# Searching crystals of four elements for a wanted effective hole mass

The search runs over 10 crystals of four elements. The target effective hole mass is 0.7 mₑ, within 0.1 mₑ. One candidate at a time gets a PBEsol calculation in the unnamed plane-wave code.

First, the known values. Earlier calculations give each candidate's band gap, as listed here.

| candidate | band gap (eV) |
|---|---|
| Al2AgAuS4 (I-4) | 1.232 |
| ZnAlAsS (R3m) | 1.183 |
| Mg2Cd2HgTe5 (R3m) | 0.516 |
| Na2La2Zr3O10 (I4/mmm) | 3.242 |
| HfTiPb2O6 (I4mm) | 2.245 |
| ZnCd3SeS3 (Imm2) | 0.962 |
| Th2BrN2Cl (P4mm) | 2.322 |
| TiSnPb2O6 (P2_1/c) | 1.526 |
| Al2GeO4F2 (Pnma) | 4.232 |
| Zn2Cd2Te3Se (C2) | 0.766 |

Earlier results give us a hint for crystals of four elements. Those with a larger band gap mostly have a larger effective hole mass as well. We let this guide the choice.

First up is Zn2Cd2Te3Se, which gives 0.2 mₑ.

The value is below the target. Next comes a crystal with a larger band gap: TiSnPb2O6, at 1.526 eV. Its result is 0.7 mₑ.

This meets 0.7 mₑ within the tolerance. So the search has found its crystal.